This search looked for the pressure that brought the lattice parameter c of HfTiO4 (I-4m2) to 9.707 Å, with a tolerance of 0.020 Å, using PET-OMAD-S in UPET 0.3.1. Runs were possible only at the following settings: 0, 3, 6 and 12 GPa.

The search began at 0 GPa, which gave 10.079 Å. The run left the value too high. As pressure usually shortens the lattice parameters, the setting was moved to 6 GPa, and the result was 9.895 Å. The last two runs, joined by a straight line, pointed to about 12.1 GPa. At 12 GPa, the closest available setting, the result was 9.706 Å. With the result within the tolerance around the target of 9.707 Å, the search was complete after three runs.